This search looks for the biaxial strain in the (11-20) plane that brings the minimum direct gap of ZnCdSeS (P3m1) to 1.56 eV within 0.03 eV, using GPAW 26.7.0 with GLLB-SC. The structures used here were relaxed beforehand with r2SCAN. The set of settings that can be run is fixed to -1.5, 0, +1.5 and +3 %.

Our first setting is 0 %, which gives 1.79 eV. We are above the target, but one run does not give us a slope. At -1.5 %, the next run gives 1.82 eV. The step took us in the wrong direction, so the next run is at +3 %, on the opposite side. The result is 1.31 eV. We now know the target falls between 0 % and +3 %. At +1.5 %, between the two, we get 1.56 eV. This is within the tolerance of the target, so the search stops here.